Finding the pressure that gives H5C9SClO (P-1) a chosen minimum direct gap

The aim is to set the pressure so that H5C9SClO (P-1) reaches a minimum direct gap of 1.760 eV, to within 0.020 eV. Calculations with HSE06+D3 in VASP are used for this. We can only run the calculations at 0, 2, 4 and 8 GPa.

We start at 0 GPa. The result is 2.076 eV. The first setting was the outermost one available. Its value was too high. So the remaining choices all lie on one side. We try 2 GPa next and obtain 1.954 eV.

A linear estimate from the last two points puts the target near 5.2 GPa. We run at 4 GPa, the closest setting on offer, and get 1.880 eV. A straight line through the last two runs reaches the target at about 7.2 GPa. The nearest setting available is 8 GPa. It gives 1.748 eV. This is within the tolerance, so the search ends.